The problem is to find which of 11 crystals of space group I4/mcm has an elastic constant C11 of 94 GPa, within 10 GPa. The elastic constant C11 is calculated with MACE-MPA-0 in MACE 0.3.16, for one candidate at a time. Earlier work has established the mean nearest-neighbour distance of all candidates. The values are as follows.

| candidate | mean nearest-neighbour distance (Å) |
|---|---|
| Ba2Mg | 3.8032 |
| Ba5Si3 | 3.2100 |
| NiMo2 | 2.4807 |
| Sr3TiO5 | 2.1652 |
| Nb2Ni | 2.5927 |
| Ba4NaBi3O | 2.9158 |
| La3In4I | 3.0989 |
| Th2Cu | 3.0442 |
| BaCu2B2O6 | 1.6184 |
| CuIr2 | 2.4210 |
| Th2InH4 | 2.2607 |

Among crystals of space group I4/mcm, a larger mean nearest-neighbour distance has mostly gone together with a lower elastic constant C11 in earlier results. We use this tendency to choose among the candidates.

The first candidate is Nb2Ni. Its elastic constant C11 comes out as 265 GPa. The value lies above the target, which points to a crystal with a larger mean nearest-neighbour distance. For Ba2Mg, with 3.8032 Å, the result is 15 GPa. From a linear estimate based on the last two results, the target should lie at a mean nearest-neighbour distance of about 3.4207 Å. The nearest candidate left is Ba5Si3 (3.2100 Å), which gives 45 GPa. Too low a value calls for a smaller mean nearest-neighbour distance. The next candidate is Th2Cu, at 3.0442 Å, and it yields 94 GPa. This crystal is therefore the one sought, and the search ends here.